# Finding a crystal with a chosen density among crystals that contain nitrogen

Among 9 crystals that contain nitrogen, one with a density of 4.7 g/cm³ is sought. The tolerance is 0.4 g/cm³. Calculations run one by one with VASP and optPBE-vdW.

The table gives the known mean atomic mass for every candidate.

```
candidate,mean atomic mass (u)
CdCN2 (R-3m),38
HfTaN2 (P6_3/mmc),97
NbN (NiAs type),53
Ta2N (P-31m),125
TiMoN2 (R-3m),43
CuCSN (R3m),30
ZrN (rock salt),53
La2PN (P4/nmm),81
TiAlN2 (R-3m),26
```

This search draws on earlier results for crystals that contain nitrogen. In those, the density was mostly higher when the mean atomic mass was higher. The next candidate is chosen accordingly.

1. For NbN, the first candidate, the density is 8.2 g/cm³.
2. This is above the target. The next candidate should have a lower mean atomic mass. The choice is TiAlN2 (26 u), which gives 4.7 g/cm³.

With this result the search is complete after two runs. This crystal is the answer.